This run series determines the biaxial strain in the (001) plane at which the mean nearest-neighbour distance of ZrHfTi2S8 (Cmm2) reaches 2.415 Å, within 0.001 Å. Each run is a GFN1-xTB calculation in tblite 0.8.0. The available settings are limited to -1, 0, +1 and +2 %.

The search starts at 0 %. The result is 2.409 Å.

The value so far is too low. Since stretching a crystal usually moves its atoms apart, the next setting is taken from the side this points to. That setting is +1 %. It gives 2.414 Å.

The result matches the target of 2.415 Å within the tolerance. No further runs are needed.